The question is this. Which of 8 crystals of space group I-42d has a minimum direct gap of 6.852 eV, within 0.300 eV? The minimum direct gap is calculated for one candidate at a time, with PBE0@PBE in GPAW. Before these calculations, all structures were relaxed with r2SCAN. Below, the candidates appear with their known mean atomic mass.

```
candidate	mean atomic mass (u)
MgGeAs2	62
Si2GeC	35
CO2	15
SnO2	50
AgGaS2	60
SiO2	20
LiInS2	46
GeO2	35
```

Earlier results for crystals of space group I-42d show a pattern. Those with a higher mean atomic mass mostly have a smaller minimum direct gap. This guides the choice of candidates.

The starting candidate is AgGaS2. The value obtained is 2.941 eV. The result lies below the target. We therefore turn to a crystal with a lower mean atomic mass: GeO2, at 35 u. Its value is 6.769 eV. This is the crystal we were looking for.